Tuning the width of the top valence band of AgI (wurtzite) by biaxial strain in the plane normal to [001]

For AgI (wurtzite), the biaxial strain in the plane normal to [001] is sought at which the width of the top valence band equals 1.44 eV to within 0.01 eV. The runs are done with PBEsol in the unnamed plane-wave code. Runs are available only at -3.74, -1.53, -0.27, 0 and +0.44 %.

The first run, at 0 %, gives 1.47 eV. This is too high, and one run does not show which way to go. A second run at -1.53 % gives 1.49 eV.

The value moved away from the target. A run at +0.44 %, in the opposite direction, gives 1.44 eV. The value is close enough to the target, so no further run is needed. The search took three runs.